Matching a target elastic constant C12 among crystals of space group P6_3/mmc

Among 15 crystals of space group P6_3/mmc, which one reaches an elastic constant C12 of 133.14 GPa, within 6.00 GPa? Calculations with MACE-MPA-0 in MACE go through them one at a time. Earlier calculations already give the volume per atom of each candidate:

| candidate | volume per atom (Å³) |
|---|---|
| MgCu2Si | 14.4 |
| ScInSe3 | 27.3 |
| Sr4Au3PtAs4 | 25.0 |
| Hf2RuC | 15.2 |
| ScAuSn | 20.9 |
| GaInO3 | 12.0 |
| BaAgBi | 33.6 |
| SrLiSn | 29.0 |
| Li2GeC | 12.3 |
| Ti2InB | 16.0 |
| Cr2AlGe | 13.7 |
| VB2 | 8.4 |
| GdZnTl | 23.5 |
| GdCdHg | 25.0 |
| YTaN2 | 12.0 |

Among crystals of space group P6_3/mmc, a larger volume per atom has mostly gone with a lower elastic constant C12 in earlier results. That is used here to pick candidates.

1. We start with Li2GeC. Its elastic constant C12 comes out at 66.98 GPa.
2. The result is below the target. Moving to a smaller volume per atom, we try VB2 (8.4 Å³), which gives 177.10 GPa.
3. That is too high, so a crystal with a larger volume per atom is next: GaInO3, whose volume per atom is 12.0 Å³. It gives 134.40 GPa.

That matches 133.14 GPa closely enough, so this crystal is the one.